The aim is to find the share of Al replaced by B at which the lattice parameter a of AlP (zinc blende) comes to 5.278 Å, within 0.050 Å. Calculations with PBE in GPAW are used for this. Runs may be made at 0, 25, 75 and 100 %. No other settings are possible.

The initial run at 75 % gives a value of 4.817 Å. The result falls short of the target. To find which way to go, a further run is made at 100 %, which gives 4.550 Å.

From a straight line through the last two points, about 32 % is expected to meet the target. The nearest setting is 25 %, and it gives 5.280 Å. The target is 5.278 Å, and this result falls within the tolerance. The search ends after three runs.